Tuning the volume per atom of MgZnO2 (P-4m2) by biaxial strain in the (001) plane

The aim is to find the biaxial strain in the (001) plane at which MgZnO2 (P-4m2) has a volume per atom of 12.24 Å³, to within 0.01 Å³. Calculations were carried out with PBE in VASP 6.6.1. Runs can be carried out at -0.5, 0, +0.5 and +1 % and at no other settings.

At +1 %, the initial calculation yields 12.32 Å³. So far the value is too high. It is known that stretching a crystal usually gives it more volume. The search therefore continues with 0 %, and the result is 12.27 Å³. A linear estimate from the last two results places the target near -0.60 %, so the next run is made at -0.5 %, yielding 12.24 Å³. As this lies within the tolerance around the target value, 12.24 Å³, the search stops here after three runs.

All of the runs discussed so far are collected in the table below, in chronological order.

```
strain (%),volume per atom (Å³)
1,12.32
0,12.27
-0.5,12.24
```